### Searching crystals that contain germanium for a given volume per atom

Out of 11 crystals that contain germanium, which one has a volume per atom of 23.628 Å³, to within 0.600 Å³? I calculated the candidates one by one with GFN1-xTB in tblite 0.8.0. Each candidate's mean atomic mass is known beforehand and shown below.

| candidate | mean atomic mass (u) |
|---|---|
| SiGe4C3 (P-43m) | 44 |
| Si5Ge6Sn (Cm) | 58 |
| SiGe3Sn2 (Cmc2_1) | 81 |
| Ge3Sn (P-3m1) | 84 |
| Si3Ge5Sn2C10 (C2) | 40 |
| SiGe (Pmma) | 50 |
| Ge5C3 (Amm2) | 50 |
| Ge8Sn3C (Pm) | 79 |
| Si2GeSn3 (P3m1) | 81 |
| Si5Ge3C4 (P3m1) | 34 |
| Si7GeC8 (P3m1) | 23 |

Earlier results show that, for crystals that contain germanium, those with a higher mean atomic mass mostly have a larger volume per atom. The choice of candidates follows this.

The first candidate is Si5Ge3C4, with a volume per atom of 15.734 Å³.

Too low, so the next choice is Si5Ge6Sn, whose mean atomic mass is higher at 58 u. The result is 23.788 Å³.

This crystal matches the target within tolerance, which ends the search.